At which pressure does the density of states near the Fermi level of WMoP2I2 (P-6m2) come to 0.621 states/eV per atom, within 0.005 states/eV per atom? Calculations with PBE+D3(BJ), performed in VASP 6.6.1, are used to answer this. Only the following settings can be evaluated: 0, 1, 2, 3 and 4 GPa.

The search begins at 0 GPa, which gives 0.676 states/eV per atom. The opening run was placed at the end of the range and returned a value above the target. This leaves candidate settings on one side only. The run at 1 GPa follows and yields 0.646 states/eV per atom. Using a linear estimate from the last two runs, the target lies at about 1.8 GPa. The nearest available setting, 2 GPa, gives 0.621 states/eV per atom. This meets the tolerance, and the search is complete after three runs.